## Matching a wanted work function among films that contain cadmium

To find which of 14 films that contain cadmium reaches a work function of 4.464 eV, to within 0.050 eV, the candidates go through PBEsol calculations in Quantum ESPRESSO one at a time.

Each candidate's mean nearest-neighbour distance has been calculated before. The values are as follows.

| candidate | crystal structure | film | mean nearest-neighbour distance (Å) |
|---|---|---|---|
| CdNiSn2(10-10) | P-3m1 | 11.0 Å | 2.601 |
| ZnCdO2(110) | P4/mmm | 4.5 Å | 2.139 |
| Cd5Se4S(100) | Immm | 5.9 Å | 2.725 |
| Li2ZnCdAg4(110) | – | 9 Å, Zn at the surface | 2.728 |
| Cd2P3I(001) | C2/c | 14.7 Å | 2.460 |
| La2CdHg(110) | – | 11 Å, Hg at the surface | 3.246 |
| TiCd(100) | P4/nmm | 8.6 Å | 2.759 |
| InCd(110) | P4/nmm | 6.7 Å | 3.122 |
| ScCd3(0001) | P6_3/mmc | 4.8 Å | 2.933 |
| CdMo6Sn(0001) | – | 9 Å, Cd at the surface | 2.658 |
| Sc4CdPb(11-20) | P-6m2 | 7.5 Å | 2.953 |
| Cd2Au3(001) | C2/m | 14.2 Å | 2.796 |
| Cd3Os4Si3(100) | C2/m | 21.0 Å | 2.512 |
| CdAu(11-20) | – | 8 Å, Cd at the surface | 2.809 |

Earlier results for films that contain cadmium show that those with a larger mean nearest-neighbour distance mostly have a smaller work function. This guides the choice of the next candidate. The first candidate is Cd2P3I(001), with a work function of 4.949 eV. The value is above the target, so the next choice is Cd5Se4S(100), with a larger mean nearest-neighbour distance of 2.725 Å, and it gives 4.994 eV. Here the rule of thumb fails: Cd5Se4S(100) takes the result away from the target. Clearly the mean nearest-neighbour distance is not the whole story, and the search goes on. Since the result is too high, the search turns to Sc4CdPb(11-20), whose mean nearest-neighbour distance is larger at 2.953 Å. Its result is 3.784 eV. A linear estimate from the last two results points to a mean nearest-neighbour distance near 2.825 Å. The closest remaining candidate is CdAu(11-20), with 2.809 Å, and its result is 4.428 eV. This crystal meets the target, and the search stops here.